The goal here is to find the biaxial strain in the (100) plane at which YSc2AlN4 (C2) has a volume per atom of 11.309 Å³, within 0.030 Å³. We answer this with PBEsol, using VASP. The set of allowed settings is limited to -1.5, -0.75, 0, +0.75 and +1.5 %.

A first calculation at 0 % yields 11.367 Å³. We know that stretching a crystal usually gives it more volume. With the current value too high, this points to -1.5 % as the next setting, which gives 11.107 Å³. One result at -1.5 % and one at 0 % enclose the target. The next step is -0.75 %, between them, with a result of 11.237 Å³. Since -0.75 % and 0 % are neighbours and their results bracket 11.309 Å³ without either being close enough, no setting satisfies the tolerance. We report 0 % as the closest, with 11.367 Å³, and note that linear interpolation gives about -0.33 % for the target.